Screening crystals that contain gallium for a target minimum direct gap

Among 13 crystals that contain gallium, I looked for one with a minimum direct gap of 1.94 eV within 0.10 eV, calculating the minimum direct gap with G0W0@PBEsol in VASP for one candidate at a time. For the geometries, I used structures relaxed beforehand with a different method, PBE. The following table lists the mean atomic mass, already known for every candidate.

| candidate | structure | mean atomic mass (u) |
|---|---|---|
| YScGaN3 | P3m1 | 41 |
| ScGaCu2O4 | P-3m1 | 38 |
| GaN | zinc blende | 42 |
| Ga3As2P | P3m1 | 65 |
| GaAlAs2 | R3m | 62 |
| Ga3InN4 | P3m1 | 48 |
| AlGaInP3 | P3m1 | 51 |
| GaAl3N4 | Pmm2 | 26 |
| GaAlP2 | P3m1 | 40 |
| ScAl2GaS6 | R3 | 36 |
| ScGaN2 | P3m1 | 36 |
| AlGaO3 | Cm | 29 |
| AlGa2As2P | Imm2 | 58 |

The choice of candidates was guided by earlier results for crystals that contain gallium, in which a higher mean atomic mass was mostly accompanied by a smaller minimum direct gap.

1. I started the search with AlGaO3, whose minimum direct gap came out as 5.27 eV.
2. That is too high. Moving to a higher mean atomic mass, I calculated GaAlAs2, whose mean atomic mass is 62 u, and found 1.44 eV.
3. A linear estimate from the last two results places the target near a mean atomic mass of 58 u. The nearest remaining candidate is AlGa2As2P, with 58 u, which gave 1.89 eV.

The crystal thus meets the criterion, and the search was complete after three runs.